The task is to find the biaxial strain in the (001) plane at which the density of VW (Cmmm) reaches 13.79 g/cm³, within 0.03 g/cm³. We answer it with PBEsol calculations in ABINIT. Here the available settings are -2, -1, 0, +1 and +2 %, and results exist for no others.

At 0 %, the first run gives a value of 13.54 g/cm³. We know that stretching a crystal usually lowers its density. With the value so far too low, this tells us to continue with -2 %, and that run yields 13.79 g/cm³. With this result inside the tolerance, the search is finished.